Hf2SnSe3S3 (single layer): biaxial strain in its plane required for a given band gap

The biaxial strain in its plane at which the band gap of Hf2SnSe3S3 (single layer) equals 0.54 eV, to within 0.01 eV, is found by calculations in VASP with PBE. Only the following settings are available for calculation: -3, -1.5, 0, +1.5 and +3 %.

At 0 %, the first run yields 0.46 eV. Too low. To find the direction, a second run follows at +1.5 %, with the result 0.51 eV. The linear estimate from the last two runs is about +2.4 %. The next run is at the nearest setting, +3 %, and gives 0.56 eV. Result: no setting is within the tolerance. The target 0.54 eV is bracketed by the neighbours +1.5 % and +3 %, but both miss it. Closest: +3 %, with 0.56 eV. Linear estimate for the target: about +2.4 %.